To find which of 15 films that contain tellurium reaches an ionisation energy of 5.4 eV within 0.1 eV, the candidates are calculated one after another with Quantum ESPRESSO 7.5 at the PBE level. Earlier calculations provide the band gap for every candidate, as summarised below.

```
candidate	crystal structure	film	band gap (eV)
Cd3TeS2(11-20)	P-3m1	8.0 Å	0.343
Zn5Te2Se2S(11-20)	R3m	4.1 Å	2.446
Zn5Te2SeS2(010)	Imm2	8.2 Å	1.419
AlCuTe2(11-20)	R-3m	4.0 Å	1.917
GeSnSb2Te5(010)	Cm	6.2 Å	0.781
CdSnTe3(11-20)	R3m	8.8 Å	0.747
Cd4HgTe5(100)	Imm2	7.0 Å	1.264
Ge2SnTeSe2(11-20)	P3m1	6.2 Å	0.649
ZrGeTe4(110)	Cmc2_1	11.5 Å	0.481
InCuTe2(11-20)	P3m1	8.8 Å	0.259
Cd3Te2Se(010)	Imm2	6.9 Å	1.461
CdHgTeSe(11-20)	R3m	9.1 Å	0.946
Sn4PbTe5(110)	I4/mmm	6.4 Å	0.675
TeO3(100)	Pnma	5.3 Å	0.686
Sn4PbTe2S3(11-20)	R3m	4.3 Å	1.211
```

Earlier results for films that contain tellurium show that those with a larger band gap mostly have a higher ionisation energy, and this trend guided the choice of candidates. Beginning with Ge2SnTeSe2(11-20), one obtains an ionisation energy of 4.9 eV. Too low a result leads next to CdHgTeSe(11-20), whose band gap of 0.946 eV is larger, and the calculation gives 5.3 eV. The crystal thus satisfies the requirement, and the search concluded after two runs.